Among 11 crystals that contain phosphorus, one with a minimum direct gap within 0.200 eV of 2.228 eV is sought. Calculations with GLLB-SC in GPAW are run for one candidate at a time. Before these calculations, the crystal structures had been relaxed with PBEsol.

Already available for all candidates is the mean atomic mass, given in this table.

| candidate | structure | mean atomic mass (u) |
|---|---|---|
| GaIn2P3 | Imm2 | 65 |
| Cs2PNO6 | Pm | 41 |
| AlIn3P4 | P3m1 | 62 |
| GaIn4AsP4 | Cm | 73 |
| Al4GaInP6 | C222 | 40 |
| Na2CuP | Cmcm | 35 |
| Mg3ZnSi4P8 | P1 | 31 |
| Ga3SbAsP | Imm2 | 73 |
| Ga5As3P2 | Imm2 | 64 |
| Ca2PI | R-3m | 60 |
| AlPO4 | I-4 | 20 |

For crystals that contain phosphorus, earlier results suggest that the minimum direct gap is mostly smaller where the mean atomic mass is higher. Candidates are chosen with this in mind.

1. For Ga5As3P2, the first candidate, the result is 1.738 eV.
2. Too low. The search turns to Ca2PI, whose mean atomic mass of 60 u is lower, and finds 3.488 eV.
3. Following a straight line through the previous two results, a mean atomic mass of about 63 u should hit the target. The candidate nearest to that is AlIn3P4 (62 u), giving 2.115 eV.

The target of 2.228 eV is met by AlIn3P4, at 2.115 eV, and the search ends after three runs.